The task is to find the biaxial strain in the (0001) plane at which Li3P (P6_3/mmc) has an in-plane stress of 1.075 GPa. A deviation of 0.200 GPa is allowed. Each run uses PBEsol in GPAW 26.7.0. The calculations can be done only at -2, -1, +1 and +2 %.

The first setting tried is -1 %. It yields -1.296 GPa. The last result was too low. The next step follows from the fact that more stretching needs more tensile stress. We therefore try +2 %. The run gives 2.234 GPa. A linear estimate from the last two runs points to about +1.0 %. We take the nearest setting, +1 %. The result is 1.175 GPa. This value is close enough to the target. No further runs are needed.